## Finding the share of Sn replaced by Ge that gives Sn3N4 (P6_3/m) the wanted volume per atom

This search concerns Sn3N4 (P6_3/m). We want the share of Sn replaced by Ge at which its volume per atom is 15.4 Å³, within 0.2 Å³. All runs use PET-OMat-S+D3(BJ) in UPET. Only the settings 0, 33.3, 66.7, 83.3 and 100 % can be used for the runs.

First we calculate at 100 %. This gives 12.5 Å³. Our first run took an end setting. The value came out too low. So we can only move in one direction. We try 66.7 % and get 13.9 Å³. We draw a straight line through the last two results. It meets the target at about 31 %. We run at 33.3 %, the closest setting we have, and get 15.3 Å³. The result is within the tolerance. The search is done.